How the share of Cd replaced by Mg changes the band gap of In2Cd3SiO8 (Cm)

Which share of Cd replaced by Mg gives In2Cd3SiO8 (Cm) a band gap of 2.802 eV? We accept any result within 0.100 eV. To find out, we run rSCAN calculations in VASP 6.6.1. Before these calculations, the structures were relaxed. The method used for that step was PBE. Only the following settings can be chosen for a run: 0, 33.3, 66.7 and 100 %.

The first run is at 0 %. It gives 0.825 eV. A result that is too low at the outermost setting leaves only one direction open. The subsequent run therefore used 66.7 %, for which the value was 1.836 eV.

The result got closer to the target. It still has not reached it. We go on to 100 % and get 2.782 eV. This value lies within the tolerance. The search ends after three runs.